Using PET-MAD-S 1.6 in UPET, I searched for the pressure at which CoNi2RuSi8 (R-3m) has a volume per atom of 13.1 Å³, within 0.1 Å³. The answer has to come from runs at 0, 3, 6, 9 and 12 GPa, as I cannot run at any other setting.

At 0 GPa, the first run gives 13.3 Å³.

The current value is too high. From physics, pressure lowers the volume per atom. The next setting is therefore 3 GPa, and there the value is 13.1 Å³. This is within the tolerance, so I ended the search here.